This entry records a search over thickness of a film with (110) faces for BN (zinc blende). The target is a minimum direct gap of 3.235 eV, within 0.010 eV, and each run is a PBEsol calculation in GPAW. The available runs cover 5.1, 7.6, 10.2 and 12.7 Å and nothing in between.

The first run, at 12.7 Å, gives 2.956 eV. My first run used a setting at one end of the available range, and the value came out too low. That left only the settings on one side. I ran 7.6 Å next, and it gave 2.998 eV. The last step went the right way but not far enough, so I go further, to 5.1 Å. It gives 3.229 eV. This result meets the target within the tolerance, and three runs were enough.